To find a crystal with an effective electron mass of 1.1 mₑ within 0.1 mₑ among 14 crystals that contain oxygen, candidates are calculated one after another with PBE+rVV10L in VASP 6.6.1. Structural relaxation preceded these calculations and used PBEsol.

Earlier calculations give the minimum direct gap of each candidate, listed in the table below.

| candidate | structure | minimum direct gap (eV) |
|---|---|---|
| NaAgI2O6 | Pc | 2.15 |
| Li3SbO4 | I4/mmm | 2.33 |
| HfCd2GeO6 | R3 | 2.16 |
| PbSe2O5 | P2_1/c | 3.07 |
| La2YScO6 | P4/mmm | 1.87 |
| Y2TaNbO8 | C2 | 3.89 |
| NaLiI2O6 | Pc | 2.25 |
| NbBiO4 | Cmmm | 1.27 |
| LaNbPb2O6 | Fm-3m | 1.62 |
| Lu2ScAlO6 | I4/m | 3.62 |
| Li3PO4 | I4/mmm | 3.42 |
| Sn2CO6 | C2 | 1.81 |
| Cd2SiGeO6 | R-3 | 1.86 |
| Sr3ScNbO7 | I4mm | 0.56 |

Among crystals that contain oxygen, a larger minimum direct gap mostly goes with a larger effective electron mass, according to earlier results. The search uses this trend to pick the next candidate.

1. For LaNbPb2O6, the first candidate, the result is 0.3 mₑ.
2. The value is too low, which points to a larger minimum direct gap. The next candidate, Li3SbO4 at 2.33 eV, gives 0.6 mₑ.
3. From a linear estimate, the target should correspond to a minimum direct gap of about 3.51 eV. Next is Li3PO4, whose minimum direct gap of 3.42 eV is nearest to that, giving 1.1 mₑ.

This crystal is the one sought, which ends the search after three runs.